Here we're looking for the share of Nb replaced by Ta that gives NbGe2 (P6_222) a formation energy of -0.3391 eV/atom, within 0.0070 eV/atom. The calculations are done with r2SCAN in VASP. The runs are limited to 0, 33.3, 66.7 and 100 %, with nothing in between.

At 66.7 %, the result is -0.2424 eV/atom. That's too high, and from one run we can't tell which way to go, so we try 100 %. It gives -0.1949 eV/atom. The last step went the wrong way, so we try 0 %, on the other side. It gives -0.3342 eV/atom. This is close enough to -0.3391 eV/atom, within the tolerance, so the search is done after three runs.